Suppose we want the maximum zone-centre phonon frequency without LO shift of MgZn3O4 (P3m1) to be 565.82 cm⁻¹, within 1.00 cm⁻¹. At which biaxial strain in the (0001) plane does this happen? We find out through calculations with PBE, run in VASP. Only -1, -0.5, 0, +0.5 and +1 % are available as settings for the runs, and any answer must be chosen from among them.

To get started, we calculate at 0 % and obtain 570.75 cm⁻¹. So far the result is too high. With only one point we do not know which way the setting should move, so a second run at -0.5 % follows, giving 575.72 cm⁻¹. If we draw a straight line through the two most recent results, it meets the target near +0.50 %. We therefore run at +0.5 %, the closest available setting, and get 565.90 cm⁻¹. This is close enough to 565.82 cm⁻¹ to count as a match, so no further runs are needed. In total we made three runs.